For MoSiC2 (P6_3mc), the aim is a volume per atom of 11.31 Å³, within 0.03 Å³, by adjusting the biaxial strain in the (0001) plane. Each run is calculated with PBEsol in VASP 6.6.1. Calculations are available only at -1, 0, +1 and +2 %.

The first run, at 0 %, gives 11.50 Å³. It is known that stretching a crystal usually gives it more volume. As the current value is too high, the next run uses −1 % and gives 11.33 Å³. The search thus ends after two runs, the target of 11.31 Å³ being met within the tolerance.